This section determines, by PBEsol calculations in VASP, the share of Al replaced by Ga that brings the density of ScAlO3 (R32) to 5.06 g/cm³ with a tolerance of 0.05 g/cm³. Runs may be carried out at 0, 25, 50, 75 and 100 %, and at no other settings.

The search begins at 50 %, where the value is 4.53 g/cm³.

The value is too low. With only one point there is no indication of direction, so a second run follows at 100 %, giving 5.06 g/cm³.

This is within tolerance of the target, so the search ends here.